The band gap of InAs (zinc blende) as a function of pressure

In this example, runs with PBE in the unnamed code are made at different settings of pressure until the band gap of InAs (zinc blende) lies within 0.05 eV of 0.14 eV. The admissible settings are 0, 9, 18 and 30 GPa, and no values between them are computed.

The first run, at 0 GPa, gives 0.00 eV. An extreme setting was used first, and the value it produced is below the target. Because no setting lies further out, the search proceeds inward to 9 GPa, which gives 0.14 eV. The result lies within the tolerance of the target value, and the search stops after two runs.